It was to be found which of 14 crystals that contain zirconium reaches a maximum zone-centre phonon frequency without LO shift of 545 cm⁻¹, within 7 cm⁻¹. For this, the candidates were calculated one at a time with rVV10, using the unnamed plane-wave code.

The mean nearest-neighbour distance of each candidate is known from earlier calculations and is listed below.

| candidate | structure | mean nearest-neighbour distance (Å) |
|---|---|---|
| ZrSnTe4 | P-3m1 | 2.976 |
| Zr3Te5Se | R3 | 2.838 |
| ZrPt3S8 | P-3m1 | 2.455 |
| ZrO2 | R-3m | 2.136 |
| ZrPt3Se4S4 | P2/m | 2.526 |
| Zr2SeS3 | P3m1 | 2.610 |
| ZrPtS4 | P2/m | 2.489 |
| ZrNb3S8 | P-3m1 | 2.516 |
| ZrCu2Cl6 | R-3 | 2.285 |
| ZrSn3Te8 | P-3m1 | 3.038 |
| ZrSn3S8 | P-3m1 | 2.614 |
| ZrSeS | P2/m | 2.634 |
| ZrHf2Se5S | P3m1 | 2.681 |
| ZrTiSe2S2 | P3m1 | 2.564 |

The candidates were chosen with the help of earlier results for crystals that contain zirconium, in which a larger mean nearest-neighbour distance mostly goes together with a lower maximum zone-centre phonon frequency without LO shift. The first candidate taken was ZrSn3Te8, and its maximum zone-centre phonon frequency without LO shift came out as 176 cm⁻¹. Too low, so the search moved to a smaller mean nearest-neighbour distance, choosing ZrO2 at 2.136 Å. It gave 543 cm⁻¹. The tolerance is met, so this is the crystal that was being looked for.